**Search over biaxial strain in the (0001) plane for a chosen band gap of K2PtC2 (P-3m1)**

At which biaxial strain in the (0001) plane does the band gap of K2PtC2 (P-3m1) come to 0.883 eV, within 0.006 eV? The search answers this with PBE calculations in PySCF 2.15.1. Calculations are available only at -2, -1, 0, +1 and +2 %.

Run 1 is at 0 % and gives 0.915 eV. The result is too high. A single run cannot show the direction. The next run is at -2 %, and it gives 0.980 eV.

The last two runs define a straight line. It meets the target at about +1.0 %. The next run is at +1 %, the nearest available setting, and gives 0.884 eV. This value is close enough to the target. The search is complete.